The aim here is to find the biaxial strain in the (001) plane at which the mean nearest-neighbour distance of SrTi2PbO6 (I-42m) reaches 2.102 Å, within 0.001 Å. The calculations use PET-OMAD-S in UPET. The settings available for the runs were -1, -0.5, 0, +0.5 and +1 %, and no others.

At 0 %, the first calculation gives 2.097 Å.

The value so far is too low. Since stretching a crystal usually moves its atoms apart, the next setting should lie on the side that corrects this, so we try +0.5 %, which gives 2.104 Å.

Between the neighbouring settings 0 % and +0.5 %, the result passes from one side of 2.102 Å to the other, yet neither value is within the tolerance. We therefore keep +0.5 %, which gives 2.104 Å. A straight line through the two results suggests that the target would be met at about +0.36 %.